Which of 11 crystals that contain lanthanum has an effective hole mass of 0.827 mₑ within 0.060 mₑ is determined by PBEsol calculations in Quantum ESPRESSO, one candidate at a time.

The band gap of each candidate is known from earlier calculations:

```
candidate     structure  band gap (eV)
KLaTe2             R-3m          1.482
LaScSe3            P3m1          1.325
LaYAl2S6            R32          1.329
RbLaSe2            R-3m          2.154
LaScTaNbO8          I-4          3.627
Li2La2Ti3O10     I4/mmm          2.118
LaB2ClO4            P-1          4.667
LaAlGa2O6            R3          3.021
RbLaMg4As4         P2/m          0.926
LaScPbO4           I4mm          2.053
LaTaPb2O6          C2/m          1.822
```

Among crystals that contain lanthanum, a larger band gap has mostly gone with a larger effective hole mass in earlier results. The search uses this as a guide.

1. Li2La2Ti3O10 comes first and gives 1.452 mₑ.
2. To lower the result, LaScSe3 is chosen for its smaller band gap of 1.325 eV. It gives 0.476 mₑ.
3. A linear estimate from the last two results gives a band gap of about 1.610 eV. The closest remaining candidate, KLaTe2 at 1.482 eV, yields 0.456 mₑ.
4. With KLaTe2, the result moved away from the target despite its band gap. The band gap is thus only a partial guide, and the search proceeds. Since the value falls short of the target, LaScPbO4 follows, with a larger band gap (2.053 eV) and a result of 0.852 mₑ.

The result is within tolerance, and the search ends with this crystal after four runs.